### Tuning the band gap of Ga2AsP (P-4m2) by biaxial strain in the (001) plane

Search for the biaxial strain in the (001) plane that brings the band gap of Ga2AsP (P-4m2) to 0.96 eV, within 0.01 eV. The values are calculated with RPBE in Elk. Structures: relaxed first with PBE, a separate method. Runs can be made only at -0.5, 0, +0.5 and +1 %. Settings in between cannot be run.

First run: 0 %, giving 0.93 eV. A second run is needed to find the direction, since the value is too low. At +1 % it gives 0.82 eV. The last two runs define a straight line. It hits the target near -0.27 %. The run at -0.5 %, the nearest setting, gives 0.96 eV. That meets the tolerance, and the search stops after three runs.